**SiC (zinc blende): adjusting pressure to obtain a required density**

For SiC (zinc blende), the question is which pressure yields a density of 3.38 g/cm³, within 0.01 g/cm³. The answer is sought through LDA calculations performed with CP2K 2026.2. Calculations are available only at the following settings: 0, 2.5, 5, 7.5 and 10 GPa.

At 0 GPa, the initial calculation yields 3.30 g/cm³. At this stage the result is too low. It is known that pressure raises the density. The search therefore moves to 2.5 GPa, where the value is 3.34 g/cm³. A linear estimate from the last two results places the target near 5.0 GPa. At 5 GPa, the closest setting available, the value is 3.37 g/cm³. With this result inside the tolerance, the search stops.